This search asks which of 12 films with (110) faces has an electron affinity of 4.81 eV, within 0.20 eV. We calculate the electron affinity with r2SCAN in VASP 6.6.1, one candidate at a time. Before these calculations, we relax all crystal structures with PBEsol. Earlier calculations supply these values of the band gap for the candidates:

\begin{tabular}{lrrr}
\hline
candidate & crystal structure & film & band gap (eV) \\
\hline
MgO(110) & rock salt & 6.0 Å & 2.536 \\
Cd2As2O7(110) & – & 11 Å, O at the surface & 2.568 \\
RbKCl2(110) & – & 9 Å, Rb at the surface & 5.162 \\
YbH2(110) & Pnma & 7.4 Å & 3.257 \\
GaCuTe2(110) & I-42d & 6.4 Å & 0.396 \\
LiZn2AgP2(110) & – & 8 Å, Ag at the surface & 0.769 \\
Al3P2N(110) & – & 12 Å, N at the surface & 1.006 \\
Si3SeO5(110) & – & 11 Å, Se at the surface & 3.008 \\
Li4PC2N3(110) & Amm2 & 8.0 Å & 3.360 \\
BP(110) & zinc blende & 19.2 Å & 0.617 \\
NaLiCl2(110) & P4/mmm & 8.1 Å & 6.182 \\
SiC(110) & zinc blende & 7.7 Å, H-capped & 2.442 \\
\hline
\end{tabular}

Among films with (110) faces, a larger band gap mostly goes with a smaller electron affinity, according to earlier results. The search uses this to pick candidates.

The first candidate is Al3P2N(110), with an electron affinity of 3.93 eV.

To raise the value, the next candidate is GaCuTe2(110), with a smaller band gap of 0.396 eV. It gives 4.69 eV.

That matches the target of 4.81 eV within the tolerance, and the search ends after two runs.